We look for the share of Bi replaced by Sb that brings the Young's modulus of CdSnBi2 (I-42d) to 46.8 GPa within 0.4 GPa, calculating with PET-MAD-S 1.6 in UPET 0.3.1. Calculations are available only at the following settings: 0, 25, 50 and 75 %.

We begin at 0 %, which yields 38.2 GPa. At the outer end of the range, the first run fell short of the target. This leaves one direction open, and the protocol continues with 50 %. The value obtained there is 44.3 GPa. A straight line through the last two runs reaches the target at about 70 %. The nearest available setting is 75 %, which gives 46.9 GPa. The result lies close enough to the target of 46.8 GPa, and the search stops after three runs.